### Target band gap among crystals that contain aluminium

We look among 10 crystals that contain aluminium for a band gap of 2.38 eV within 0.09 eV, calculating one candidate after another with revPBE+D3(BJ) in CP2K. Each candidate's volume per atom, taken from earlier calculations, is listed below.

```
candidate           volume per atom (Å³)
AlAgSeO (Pmm2)                      23.3
AlB3N4 (Imm2)                        9.3
AlInS3 (Cm)                         19.8
Al3In3As4N2 (P3m1)                  20.7
Al2AsP (P3m1)                       21.0
Al2GaAs2P (Imm2)                    21.5
Al2O3 (Cmcm)                         8.1
AlInO3 (R3c)                        10.2
AlGa2As3 (Imm2)                     22.5
AlIn6P7 (R3m)                       24.5
```

In earlier results for crystals that contain aluminium, volumes per atom and band gaps mostly move in opposite directions, a larger volume per atom going with a smaller band gap. This guides the choice. The first run, for AlIn6P7, gives 0.93 eV. Too low. Next is Al3In3As4N2, whose volume per atom is smaller (20.7 Å³). Result: 0.00 eV. Against the rule of thumb, Al3In3As4N2 lands further from the target. Volume per atom alone does not decide, and the search goes on. To bring the value up, we move to AlB3N4, whose volume per atom of 9.3 Å³ is smaller. Its result is 2.37 eV. The result meets 2.38 eV within the tolerance, and this crystal is the one looked for.